What we set out to find was the biaxial strain in the (001) plane that brought the volume per atom of HfO2 (Pca2_1) to 11.09 Å³ within 0.04 Å³, using PBE calculations in Quantum ESPRESSO 7.5. Only the settings -3.6, -2.4, -1.2 and 0 % are admissible for the calculations.

At −1.2 %, the starting point, the calculation gave 11.20 Å³.

At this point the value was too high. We knew that stretching a crystal usually gives it more volume, so we moved to −3.6 %, which gave 10.84 Å³.

From the last two runs, a linear estimate gave about −1.9 %. We could not run exactly there, so we took −2.4 % and got 11.02 Å³.

In the end no setting worked. The target of 11.09 Å³ lay between the results for −2.4 % and −1.2 %, which were neighbours, but neither result fell within the tolerance. The closer one was −2.4 %, with 11.02 Å³. A straight line between the two results reached the target at about −1.9 %.